# Determination of the biaxial strain in the (001) plane at which TaWN2 (Pmm2) attains a specified density

The task is to find the biaxial strain in the (001) plane at which TaWN2 (Pmm2) has a density of 16.01 g/cm³, to within 0.02 g/cm³. The answer is sought through MACE-MPA-0 calculations in MACE 0.3.16. Only the settings -1.5, -0.75, 0, +0.75 and +1.5 % may be used for the runs.

A first run at 0 % gives 15.81 g/cm³. Given that stretching a crystal usually lowers its density, a value that is too low points towards −0.75 %. The run at that setting gives 15.92 g/cm³. A linear estimate from the last two results places the target near −1.36 %. The closest setting that can be used is −1.5 %, which yields 16.02 g/cm³. The result meets the target within the tolerance, and the search stops here, after three runs.